# On the choice of biaxial strain in its plane that gives As2Te3 (single layer) a desired film height

For As2Te3 (single layer), the aim is to find the biaxial strain in its plane at which the film height comes to 5.70 Å within 0.02 Å. Calculations with PET-OMAD-S, carried out in UPET, settle the matter. The search is confined to the settings 0, +1.2, +2.4 and +4.8 %, since these are the only ones at which a run can be made.

The first run, at 0 %, gives 6.09 Å. The search began at an end of the available settings, where the result proved too high. With every remaining option on the opposite side, the natural next step was +2.4 %, and it produced 5.90 Å. On a linear estimate based on the last two runs the target lies at roughly +4.9 %. Of the settings available, +4.8 % comes closest, and there the result is 5.70 Å. This lies within the tolerance, and the search ends here.

The table below summarises the full sequence of runs just described, from the first to the last.

| strain (%) | height (Å) |
|---|---|
| 0 | 6.09 |
| 2.4 | 5.90 |
| 4.8 | 5.70 |